### Target strain normal to the plane of ScNbO4 (P2/c): scan over biaxial strain in the (001) plane

The task was to find the biaxial strain in the (001) plane at which the strain normal to the plane of ScNbO4 (P2/c) reached −0.87 %, within 0.20 %. This was answered with calculations using PBEsol in CP2K 2026.2. Runs could be carried out only at -2, -1, +1 and +2 %.

Starting at +2 %, the calculation returned −1.73 %. The next setting followed from physics: a crystal that is stretched in a plane usually gets thinner across it. As the value was too low, we ran +1 %, which gave −0.88 %. With this result inside the tolerance, the search was complete after two runs.